# Screening crystals of space group Pa-3 for a given lattice parameter a

Which of 10 crystals of space group Pa-3 has a lattice parameter a of 5.835 Å, within 0.070 Å? Candidates are calculated one at a time with CHGNet 0.3.0 in the chgnet package. Each candidate is listed below with its known mean atomic mass.

```json
[
  {"candidate": "VS2", "mean atomic mass (u)": 38},
  {"candidate": "CoS2", "mean atomic mass (u)": 41},
  {"candidate": "MgTe2", "mean atomic mass (u)": 93},
  {"candidate": "InN", "mean atomic mass (u)": 64},
  {"candidate": "PdSb2", "mean atomic mass (u)": 117},
  {"candidate": "PdSe2", "mean atomic mass (u)": 88},
  {"candidate": "InAs", "mean atomic mass (u)": 95},
  {"candidate": "SnO2", "mean atomic mass (u)": 50},
  {"candidate": "ReTe2", "mean atomic mass (u)": 147},
  {"candidate": "InP", "mean atomic mass (u)": 73}
]
```

The choice was guided by earlier results for crystals of space group Pa-3, in which a higher mean atomic mass mostly comes with a larger lattice parameter a.

The first candidate is PdSe2, with a lattice parameter a of 6.232 Å. Because the result is too high, InP is calculated next, as its mean atomic mass of 73 u is lower. It gives 7.265 Å. This result for InP does not follow the rule of thumb, as it is further from the target. Other factors besides mean atomic mass must matter. Because the result is too high, VS2 is calculated next, as its mean atomic mass of 38 u is lower. It gives 5.789 Å. This crystal is therefore the one that was looked for.